We search 11 crystals that contain indium for an effective electron mass of 0.32 mₑ within 0.01 mₑ. The effective electron mass of each candidate is calculated separately with mBJ in VASP. The structures were not relaxed with the method used here but with PBEsol.

We list the band gap of the candidates in the table below. The values are taken from earlier calculations.

| candidate | structure | band gap (eV) |
|---|---|---|
| In3AsP2 | I-4m2 | 1.24 |
| ZnGaInSe4 | I-4 | 2.19 |
| Cs2InAgCl6 | Fm-3m | 2.27 |
| GaIn3O6 | Pm | 2.92 |
| Al2GaInO6 | P-3m1 | 4.68 |
| InBN2 | R3m | 1.55 |
| GaInO3 | R3c | 3.83 |
| Mg3In2GeO8 | Cm | 3.79 |
| InP | zinc blende | 1.62 |
| GaInO3 | P6_3/mmc | 3.75 |
| ScIn3O6 | R3 | 4.04 |

Earlier results for crystals that contain indium show that those with a larger band gap mostly have a larger effective electron mass. This guides the choice among the candidates.

Starting with InP, the result is 0.12 mₑ. Since the value is too low, Mg3In2GeO8 is taken next for its larger band gap of 3.79 eV. The result is 0.41 mₑ. Drawing a straight line through the last two results gives a band gap near 3.12 eV. GaIn3O6, with a band gap of 2.92 eV, is the nearest candidate left and yields 0.30 mₑ. Too low a result calls for a larger band gap. The candidate GaInO3 (P6_3/mmc), at 3.75 eV, gives 0.31 mₑ. This crystal meets the target within the tolerance. The search is complete.